### A search among films with (11-20) faces for a given electron affinity

An electron affinity of 4.24 eV, within 0.05 eV, is sought among 9 films with (11-20) faces, calculating the candidates one by one with revPBE in Quantum ESPRESSO. The geometries come from an earlier relaxation with PBEsol.

Earlier calculations supply the band gap of the candidates, which the table below collects.

| candidate | crystal structure | film | band gap (eV) |
|---|---|---|---|
| ZnHgSe2(11-20) | P3m1 | 8.3 Å | 1.31 |
| GaAlP2(11-20) | P3m1 | 11.5 Å | 1.57 |
| Mg2Zn2SeS3(11-20) | P3m1 | 9.8 Å | 2.68 |
| CdHgTeS(11-20) | – | 8 Å, Te at the surface | 1.50 |
| B2PN(11-20) | R3m | 8.7 Å | 0.24 |
| CdHgSeS(11-20) | – | 8 Å, Se at the surface | 1.40 |
| CdHgS2(11-20) | – | 8 Å, S at the surface | 1.44 |
| KLuF4(11-20) | R-3m | 7.8 Å | 6.53 |
| InBP2(11-20) | R3m | 9.1 Å | 0.30 |

The choice is guided by earlier results for films with (11-20) faces, in which the electron affinity is mostly smaller where the band gap is larger. First, CdHgTeS(11-20) is calculated, giving 3.80 eV. The result is too low, which points to a smaller band gap. The next candidate is therefore InBP2(11-20), with a band gap of 0.30 eV, and it gives 4.34 eV. Since the result lies above the target, the next candidate should have a larger band gap. The choice is ZnHgSe2(11-20) (1.31 eV), giving 4.20 eV. This crystal matches the target, and the search ends here.